**Finding a crystal with a set ionisation energy among films with (110) faces**

Goal: find among 11 films with (110) faces a crystal whose ionisation energy is 6.01 eV, within 0.06 eV. Each candidate was calculated separately with r2SCAN in GPAW 26.7.0.

The band gap of each candidate was already known from earlier calculations and is listed below.

| candidate | crystal structure | film | band gap (eV) |
|---|---|---|---|
| LiGaSe2(110) | I-42d | 4.2 Å | 3.0 |
| Ge3C2(110) | Imm2 | 11.4 Å | 0.3 |
| Cd3TeSe2(110) | Cmc2_1 | 8.7 Å | 1.9 |
| RbKIBr(110) | P4/mmm | 10.4 Å | 4.8 |
| SrS(110) | rock salt | 16.9 Å | 2.5 |
| BeS(110) | zinc blende | 10.3 Å | 3.4 |
| BAs(110) | zinc blende | 11.8 Å | 0.4 |
| ZnSnSb2(110) | I-42d | 4.4 Å | 0.7 |
| InAgSe2(110) | I-42d | 10.7 Å | 1.3 |
| Ba2YTaO6(110) | Fm-3m | 11.9 Å | 2.8 |
| MgTe2(110) | Pa-3 | 5.0 Å | 1.3 |

Earlier results for films with (110) faces showed that those with a larger band gap mostly have a higher ionisation energy. This guided the choice of candidates.

1. The first candidate was BAs(110), and its ionisation energy came out as 5.32 eV.
2. The value was below the target. We moved to a larger band gap and took Cd3TeSe2(110) (1.9 eV), which gave 5.92 eV.
3. Joining the last two results by a straight line gave a band gap of about 2.1 eV. We took SrS(110), the nearest remaining candidate at 2.5 eV, and got 4.27 eV.
4. Against the rule of thumb, SrS(110) took the result further from the target. The band gap alone did not decide it, and we continued. Since the result was too low, we chose RbKIBr(110), with a larger band gap (4.8 eV). Its result was 5.99 eV.

This crystal met 6.01 eV, which ended the search after four runs.